## Search over pressure for a wanted lattice parameter a of AlIn2SbAs2 (P3m1)

What pressure brings the lattice parameter a of AlIn2SbAs2 (P3m1) to 4.209 Å, within 0.003 Å? This was settled by calculations with LDA, using GPAW. Runs can only be carried out at the following settings: 0, 1, 2 and 3 GPa.

The first run, at 0 GPa, gave 4.258 Å. The run so far gave a value that is too high, and pressure usually shortens the lattice parameters. This points towards 2 GPa, which was run next and gave 4.211 Å. This lies within the tolerance, and the search was stopped after two runs.